**Selecting one of the crystals that contain scandium by its volume per atom**

Among 12 crystals that contain scandium, I searched for one whose volume per atom equals 13.08 Å³ to within 0.30 Å³, using PBEsol calculations in VASP, one candidate at a time. For all candidates, the mean atomic mass is known beforehand. The values are listed below.

```json
[
  {"candidate": "Sc5Al2InN8", "structure": "Cmm2", "mean atomic mass (u)": 31.60},
  {"candidate": "NaScHf2O6", "structure": "I-42m", "mean atomic mass (u)": 52.09},
  {"candidate": "ScZrGa2", "structure": "Pmmm", "mean atomic mass (u)": 68.91},
  {"candidate": "ScAlN2", "structure": "P4/mmm", "mean atomic mass (u)": 24.99},
  {"candidate": "Ba2ScBiO6", "structure": "R-3", "mean atomic mass (u)": 62.46},
  {"candidate": "Y6ScAlN8", "structure": "P2/m", "mean atomic mass (u)": 44.84},
  {"candidate": "ScWSiGe", "structure": "Pmc2_1", "mean atomic mass (u)": 82.38},
  {"candidate": "Sc3C2F", "structure": "P-3m1", "mean atomic mass (u)": 29.65},
  {"candidate": "ScBN2", "structure": "R-3m", "mean atomic mass (u)": 20.95},
  {"candidate": "Sc3Ga2N5", "structure": "C2/m", "mean atomic mass (u)": 34.43},
  {"candidate": "Sc2Al2GaSb5", "structure": "Cc", "mean atomic mass (u)": 82.24},
  {"candidate": "LaScAlN3", "structure": "P3m1", "mean atomic mass (u)": 42.14}
]
```

Earlier results for crystals that contain scandium show that those with a higher mean atomic mass mostly have a larger volume per atom. I used this to guide the choice of the next candidate. For the first candidate, ScAlN2, the calculation gives 9.95 Å³. Since the result falls short of the target, the next candidate has a higher mean atomic mass. I took Sc3Ga2N5 (34.43 u) and obtained 10.54 Å³. Drawing a straight line through the two most recent results gives a mean atomic mass of roughly 75.07 u. I therefore calculated ScZrGa2 (68.91 u), the nearest candidate left, and obtained 18.09 Å³. A linear estimate from the last two points gives a mean atomic mass of about 46.03 u, so I chose Y6ScAlN8, whose mean atomic mass of 44.84 u is the nearest among the remaining candidates. This gives 13.20 Å³. The search therefore ends here, with this crystal as the one sought.